Target: a density of 6.17 g/cm³ ± 0.01 g/cm³ for Sc2AlBiO6 (R3). Setting varied: biaxial strain in the (0001) plane. Method: PBEsol in GPAW. Runs are available only at -2, -1, 0, +1 and +2 %.

At 0 %, the starting point, the result is 6.11 g/cm³. The last result is too low. Given that stretching a crystal usually lowers its density, the search continues with -2 %. The result there is 6.24 g/cm³. A straight line through the last two runs reaches the target at about -0.9 %. The nearest available setting, -1 %, gives 6.17 g/cm³. This is within the tolerance, and the search ends.

The runs described above are summarized below in chronological order.

| strain (%) | density (g/cm³) |
|---|---|
| 0 | 6.11 |
| -2 | 6.24 |
| -1 | 6.17 |